Which of 12 crystals of four elements has an elastic constant C44 of 121 GPa, within 8 GPa? We answer this by calculating the elastic constant C44 of one candidate after another with PET-OMAD-S in UPET. The volume per atom of each candidate is known from earlier calculations and is listed below.

| candidate | structure | volume per atom (Å³) |
|---|---|---|
| ZrNb2MoN4 | P-3m1 | 10.774 |
| TaV5CN5 | P3m1 | 8.885 |
| AlGaIn2Sb4 | P-42m | 31.624 |
| Cs2AgSbCl6 | Fm-3m | 29.554 |
| Ti2Ta3Si2C3 | R3m | 12.809 |
| Zn7CdTe2S6 | P3m1 | 21.973 |
| AlIn4Sb4As | R-3m | 25.547 |
| KNaPdH4 | I-4m2 | 15.701 |
| Na2WSnO6 | R-3 | 11.771 |
| ZrW2MoN4 | P3m1 | 10.380 |
| ZrTa4WC6 | P3m1 | 11.067 |
| Al2GaInN4 | P-42m | 11.852 |

For crystals of four elements, earlier results indicate that the elastic constant C44 is mostly lower where the volume per atom is larger. This trend guides the search.

For TaV5CN5, the first candidate, the elastic constant C44 comes out as 183 GPa.

To lower the result, we select Ti2Ta3Si2C3, with a larger volume per atom of 12.809 Å³. Its value is 23 GPa.

A straight line through the two most recent results meets the target at a volume per atom near 10.406 Å³. The nearest remaining candidate, ZrW2MoN4 with 10.380 Å³, gives 273 GPa.

From the last two results, a linear estimate suggests a volume per atom of about 11.857 Å³. Among the remaining crystals, Al2GaInN4 (11.852 Å³) is closest, and its value is 119 GPa.

This crystal meets the target, and no further candidates are examined.